We search 13 crystals of space group P-6m2 for a crystal with a mean nearest-neighbour distance of 2.5798 Å, accepting deviations up to 0.0300 Å. Each candidate is calculated separately with PET-MAD-S 1.6+D3(BJ) in UPET.

For every candidate the mean atomic mass is known in advance, and it is given in the table below.

| candidate | mean atomic mass (u) |
|---|---|
| B4PN3 | 15 |
| InTe | 121 |
| BaScGeH | 64 |
| AlBSbN | 43 |
| GaS | 51 |
| W2Se3S | 106 |
| KSrCO3F | 29 |
| W2TeSe3 | 122 |
| LuBe2N2Cl | 43 |
| In2SeS | 85 |
| InS | 73 |
| Ga4Se3S | 68 |
| Be2GaN2Cl | 25 |

In earlier results for crystals of space group P-6m2, those with a higher mean atomic mass have mostly shown a larger mean nearest-neighbour distance too, and the selection of candidates relies on this. The calculation for KSrCO3F, the first candidate, yields 1.8227 Å. Because the last result is too low, we move to In2SeS, whose mean atomic mass of 85 u is higher. The calculation yields 2.5828 Å. This crystal thus meets the target within the tolerance, which concludes the search after two runs.